To find a density of 5.80 g/cm³, within 0.40 g/cm³, among 13 crystals of two elements, we evaluate the candidates one at a time with PBE in VASP. The following table gives the known mean atomic mass of all candidates.

| candidate | mean atomic mass (u) |
|---|---|
| Zn3In (Pmm2) | 78 |
| Si5Sn3 (P-43m) | 62 |
| Hf2V (P-3m1) | 136 |
| TiGa3 (I4/mmm) | 64 |
| MgZn2 (P6_3/mmc) | 52 |
| AgMo5 (P2/m) | 98 |
| FePd3 (C2/m) | 94 |
| WP2 (Pa-3) | 82 |
| CuW3 (P2/m) | 154 |
| TiSi2 (Fddd) | 35 |
| IrRu3 (Cu3Au type) | 124 |
| EuSi2 (I4_1/amd) | 69 |
| AgMo7 (Im-3m) | 97 |

The choice follows a trend from earlier results for crystals of two elements: those with a higher mean atomic mass mostly have a higher density.

For the first candidate, FePd3, the calculation gives 10.59 g/cm³. Since the value is too high, the search moves to Si5Sn3, whose mean atomic mass is lower at 62 u. Its result is 3.99 g/cm³. A linear estimate calls for a mean atomic mass of about 71 u. The nearest candidate still untried is EuSi2, at 69 u, and its result is 5.61 g/cm³. This crystal is the one the search looks for, so the search ends.